Using r2SCAN in VASP 6.6.1, we looked for the shear strain between [0001] and [1-100] at which the c-axis lattice thermal conductivity at 300 K of ZnTe (wurtzite) comes to 14.62 W/(m K), allowing a deviation of 0.06 W/(m K). Calculations are available only at 0, +1.12, +2.25 and +3.38 %, so the answer is limited to these settings.

The search began at 0 %, where the value is 15.42 W/(m K). With the first run at an extreme setting giving too high a value, there was only one way to go, and +1.12 % was run next, giving 14.75 W/(m K).

The change was in the right direction but too small, and the next run, at +2.25 %, goes further. It gives 14.59 W/(m K). This lies within the tolerance around the target of 14.62 W/(m K), so the search ends after three runs.